Find the strain along [001] under uniaxial stress that brings the band gap of ZnAl2O4 (spinel) to 6.707 eV within 0.004 eV. Calculations use GLLB-SC in GPAW. Structural relaxation had been carried out beforehand with PBEsol. Calculations can only be run at the following settings: 0, +0.8, +1.6 and +2.4 %.

Starting at 0 %, the calculation gives 6.734 eV.

The first run, at the outermost setting, gave a value that is too high. With that, the search can only move in one direction. Next comes +0.8 %, with a result of 6.706 eV.

This falls within the tolerance, which ends the search.

Exactly 6.707 eV corresponds, by interpolation, to about +0.771 %.